**Finding the pressure that gives Al2Cu (I4/mcm) a chosen elastic constant C33**

Suppose we want the elastic constant C33 of Al2Cu (I4/mcm) to be 195.5 GPa, within 2.0 GPa. At which pressure does this happen? We find out through calculations with PET-OMAD-S, run in UPET 0.3.1. Only 0, 1.5, 3 and 6 GPa are available as settings for the runs, and any answer must be chosen from among them.

The first run is made at 0 GPa and gives a value of 154.9 GPa.

Since the first run sat at the edge of the available settings and its value was too low, all remaining candidates lie on one side. Of these, 1.5 GPa comes next, and it gives 165.6 GPa.

A linear estimate from the last two runs points to roughly 5.7 GPa. The nearest setting we can use is 6 GPa, which gives 196.2 GPa.

This is close enough to 195.5 GPa to count as a match, so no further runs are needed. In total we made three runs.